Which biaxial strain in the (001) plane gives CoNi3Si2Ge2 (Pm) a mean nearest-neighbour distance of 2.322 Å, within 0.001 Å? This is found by calculation, with PET-OMat-S in UPET. Calculations are limited to 0, +0.75, +1.5 and +2.25 %.

At +1.5 %, the first calculation gives 2.327 Å.

The value so far is too high. Since stretching a crystal usually moves its atoms apart, the next setting is +0.75 %, on the side this points to. It gives 2.322 Å.

This lies close enough to the target of 2.322 Å, and the search stops after two runs.